## Finding the biaxial strain in the (001) plane that gives Mg2Zn2Te3S (Pm) the wanted volume per atom

To find the biaxial strain in the (001) plane for which the volume per atom of Mg2Zn2Te3S (Pm) equals 27.9 Å³ within 0.1 Å³, we run a series of PET-OMAD-S calculations in UPET. The calculations are limited to a fixed set of settings, namely -0.8, 0, +0.8 and +1.6 %.

The first run, at -0.8 %, gives 27.6 Å³.
It is well established that stretching a crystal usually gives it more volume. With the current value too low, the sensible next choice is 0 %, and it yields 27.9 Å³.
This meets the tolerance, and the search ends here, having taken two runs in total.